The question is at which strain along [110] under uniaxial stress the Fermi velocity of AlGaCo2 (P4/mmm) reaches 2.54 ×10⁵ m/s, within 0.01 ×10⁵ m/s. Calculations with PBEsol in VASP answer it. The permitted settings are 0, +1, +2 and +3 %. Runs at other settings are not possible.

The first run, at 0 %, gives 2.60 ×10⁵ m/s.
The first setting tried was the outermost one available. The value it produced was too high. Only one direction is left open. The next run uses +1 % and returns 2.57 ×10⁵ m/s.
A straight line through the two latest points reaches the target at roughly +2.0 %. The setting +2 % comes closest. The run there gives 2.54 ×10⁵ m/s.
The tolerance is met. The search is complete after three runs.